We are given 14 crystals that contain manganese. We look for one whose maximum zone-centre phonon frequency without LO shift equals 758 cm⁻¹ to within 30 cm⁻¹. Each candidate is calculated separately with CHGNet 0.3.0 in the chgnet package.

We already have the mean atomic mass for each crystal. It is shown in the table.

<table>
<tr><th>candidate</th><th>structure</th><th>mean atomic mass (u)</th></tr>
<tr><td>Y2MnFeO6</td><td>P4/mmm</td><td>38.5</td></tr>
<tr><td>Sr2TiMnO6</td><td>P4/mmm</td><td>37.4</td></tr>
<tr><td>MnNi2Sn</td><td>Heusler</td><td>72.8</td></tr>
<tr><td>Sr2HfMnO6</td><td>P4/mmm</td><td>50.5</td></tr>
<tr><td>MnFe</td><td>P4/mmm</td><td>55.4</td></tr>
<tr><td>Sr2MnSnO6</td><td>P4/mmm</td><td>44.5</td></tr>
<tr><td>MnFe</td><td>CsCl type</td><td>55.4</td></tr>
<tr><td>MnInNi2</td><td>Heusler</td><td>71.8</td></tr>
<tr><td>MnFeBi2O6</td><td>P4/mmm</td><td>62.5</td></tr>
<tr><td>Mn3SO6</td><td>R-3</td><td>29.3</td></tr>
<tr><td>Sr2MnGeO6</td><td>P-3m1</td><td>39.9</td></tr>
<tr><td>MnGa</td><td>P4/mmm</td><td>62.3</td></tr>
<tr><td>Sr2MnSnO6</td><td>P-3m1</td><td>44.5</td></tr>
<tr><td>BaCaMn2O6</td><td>P4/mmm</td><td>38.3</td></tr>
</table>

Earlier results for crystals that contain manganese show a trend. Those with a higher mean atomic mass mostly have a lower maximum zone-centre phonon frequency without LO shift. We use this to guide the choice. We start with MnFeBi2O6. The calculation gives 581 cm⁻¹. This is too low. So we choose a crystal with a lower mean atomic mass: MnFe (P4/mmm), with 55.4 u. It gives 161 cm⁻¹. This is unexpected. The result for MnFe (P4/mmm) is further from the target, although its mean atomic mass pointed the other way. Other factors besides the mean atomic mass must matter. We carry on. We are below the target. We therefore move to a lower mean atomic mass. The candidate Mn3SO6 has 29.3 u and gives 773 cm⁻¹. The result agrees with the target 758 cm⁻¹ within the tolerance. The search ends with this crystal after three runs.